## Sc5InN6 (C2/m): dependence of the band gap on share of Sc replaced by Al

Calculations with r2SCAN in VASP were used to find the share of Sc replaced by Al that brings the band gap of Sc5InN6 (C2/m) to 1.644 eV within 0.200 eV. The computed settings are restricted to 0, 40, 60, 80 and 100 %.

The first run, at 100 %, gives 4.189 eV.

A value that is too high at the very end of the range leaves only the settings on one side to be tried, and the search accordingly moved to 80 %, where the result was 2.932 eV.

Drawing a straight line through the last two points places the target at about 60 %. The run at 60 %, the nearest available setting, gives 2.644 eV.

The last step went in the right direction but not far enough, so the next run was made further on, at 40 %. It gives 1.634 eV.

This is within the tolerance, and the search ends after four runs.

Interpolation between the runs places exactly 1.644 eV at about 40.2 %.